## On the biaxial strain in the (100) plane required for a given strain normal to the plane in ZnGeSn2O4 (Cm)

The question addressed here is what biaxial strain in the (100) plane gives ZnGeSn2O4 (Cm) a strain normal to the plane of −0.640 %, allowing a deviation of 0.070 %. It is answered by calculations with MACE-MPA-0 in MACE. Results can be obtained at -2.4, -1.2, +1.2 and +2.4 %, but not at intermediate or further settings.

At −1.2 %, the initial calculation yields 0.308 %.

The result up to this point is too high. Given that a crystal that is stretched in a plane usually gets thinner across it, the setting +2.4 % is taken next, and it gives −0.677 %.

The tolerance is satisfied with this run, which concludes the search after two runs.

An interpolation between the runs places the exact target of −0.640 % near +2.26 %.